For ZrTi2TaSi4 (Pmm2), we searched for the pressure at which the volume per atom equals 15.070 Å³ to within 0.060 Å³, using PBEsol as implemented in VASP. Only the settings 0, 3, 6, 9 and 12 GPa are accessible in these calculations.

Starting at 0 GPa, we obtain 15.479 Å³. At this point the value is too high. It is known that pressure lowers the volume per atom. Following this, we chose 6 GPa, which gives 14.760 Å³.

Fitting a straight line to the last two points gives an estimate of about 3.4 GPa. The next run is at the nearest available setting, 3 GPa, and gives 15.045 Å³. That result lies within the tolerance, so the search stops after three runs.